How strain along [110] under uniaxial stress controls the volume per atom of Ge3N4 (Fd-3m)

Goal of this search: a volume per atom of 10.414 Å³ for Ge3N4 (Fd-3m), with a tolerance of 0.009 Å³. The setting varied is strain along [110] under uniaxial stress. Calculations use PBE in GPAW 26.7.0. The choice of settings is fixed. Calculations can be done at -1, 0, +1 and +2 %, and at no other values.

At 0 %, the first run gives 10.285 Å³.

We know that stretching a crystal usually gives it more volume. The current value is too low. This points to +2 % as the next setting. The result is 10.411 Å³. Close enough. The target of 10.414 Å³ is reached, and the search ends after two runs.